The goal is the biaxial strain in the (001) plane at which SnO2 (C2) has a band gap of 2.402 eV, to within 0.005 eV. Each run uses PBEsol in GPAW 26.7.0. Calculations can be done for -2, -1, 0, +1 and +2 % and for no other setting.

The first run, at -2 %, gives 2.444 eV. The value from the first run is too high. That run used an extreme setting, so every remaining setting lies on one side. We try -1 % next and get 2.428 eV.

A linear estimate from the last two points gives about +0.6 %. We run the closest available setting, +1 %, and get 2.374 eV. Assuming a straight line through the last two runs, the target falls at about 0.0 %. The nearest setting, 0 %, gives 2.405 eV. This meets the target, 2.402 eV, within the tolerance. The search took four runs.